Our question concerns MgSiAs2 (I-42d): which biaxial strain in the (001) plane yields a band gap of 1.33 eV within 0.03 eV? We proceed by running r2SCAN+D3(BJ) calculations in VASP. Since calculations could be done at -3, -1.5, 0, +1.5 and +3 % only, the question must be answered among these values.

Starting at 0 %, we find 1.48 eV. The value is above the target. With only one point we cannot tell the direction, so we try -3 % as well, which gives 1.79 eV. From a straight line through the two latest points, the target should lie at roughly +1.5 %. A run at +1.5 %, the nearest setting to this, yields 1.34 eV. That is close enough to 1.33 eV, and the search stops after three runs.